At which biaxial strain in the (110) plane does TiN (rock salt) reach a density of 5.36 g/cm³, within 0.01 g/cm³? We determine this by PBEsol calculations with GPAW 26.7.0. Each run must use one of the settings -1, 0, +1 and +2 %. Other settings are not available.

We begin with 0 %, which yields 5.51 g/cm³.

Known from physics: stretching a crystal usually lowers its density. With the current value too high, the search moves to +2 % and obtains 5.36 g/cm³. The target is reached within the tolerance after two runs, and the search is complete.